The question is which biaxial strain in the (100) plane gives Ge (P4_32_12) a refractive index at 589 nm of 5.452, within 0.030. It is answered by calculations with LDA, carried out in VASP 6.6.1. Calculations are available only at the following settings: -1.5, 0, +1.5 and +3 %.

The first run, at 0 %, gives 6.016.
Too high so far. To find out which way to move, a second run is made at -1.5 %, and it yields 6.120.
This is further from the target than before, so +1.5 %, in the opposite direction, is tried next. It gives 5.739.
A linear estimate from the last two runs puts the target at about +3.8 %. The closest setting available is +3 %, and it gives 5.471.
The result agrees with the target of 5.452 within the tolerance, so the search stops here.